Which of 13 films that contain gallium has a band gap of 1.62 eV within 0.07 eV? Candidates calculated in turn with PBE using the unnamed code.

Mean nearest-neighbour distance for each candidate, from earlier calculations:

```
candidate             crystal structure    film  mean nearest-neighbour distance (Å)
LuGaO3(11-20)                       R3c   8.1 Å                               1.9431
Mn3Ga2InNi6(10-10)                P-3m1  10.8 Å                               2.4526
GaInAs2(11-20)                     P3m1   4.2 Å                               2.4806
Ga2SbP(11-20)                       R3m   8.3 Å                               2.4478
Ga3InP4(11-20)                     P3m1   7.9 Å                               2.3713
Ga2InAu2(0001)                 P6_3/mmc  13.2 Å                               2.6605
YTaGa6(100)                        I4mm  10.0 Å                               2.7865
AlGa2In3As3P3(10-10)               P31m  12.3 Å                               2.4616
GaIn4As5(010)                      Imm2  10.8 Å                               2.6016
GaP(10-10)                     wurtzite   6.7 Å                               2.3218
YGaIn2N4(010)                        Cm   8.9 Å                               2.0466
AlGa4InN6(010)                       Cm  14.7 Å                               1.9318
GaAlAs2(100)                     Pmn2_1  10.1 Å                               2.4653
```

The choice of candidates relies on earlier results for films that contain gallium, in which a larger mean nearest-neighbour distance has mostly come with a smaller band gap. Start with GaAlAs2(100): 0.85 eV. This is too low, so the next candidate has a smaller mean nearest-neighbour distance: GaP(10-10), with 2.3218 Å. It gives 1.56 eV. This crystal fits. No further candidates checked.